Search over biaxial strain in the (0001) plane for a given minimum direct gap of Zn6Te2SeS3 (P3m1)

The question is at which biaxial strain in the (0001) plane the minimum direct gap of Zn6Te2SeS3 (P3m1) comes to 0.534 eV, within 0.007 eV. The runs use PBE in SIESTA. The crystal structures were relaxed beforehand with PBEsol, a different method. The choice of setting is limited to -1.6, -0.8, 0, +0.8 and +1.6 %.

The search starts at 0 %. The result is 0.622 eV.
The value is too high. One run does not show the direction. A second run at −1.6 % gives 0.533 eV.
This is within the tolerance. The search ends.
Exactly 0.534 eV lies at about −1.582 %, interpolated between the runs.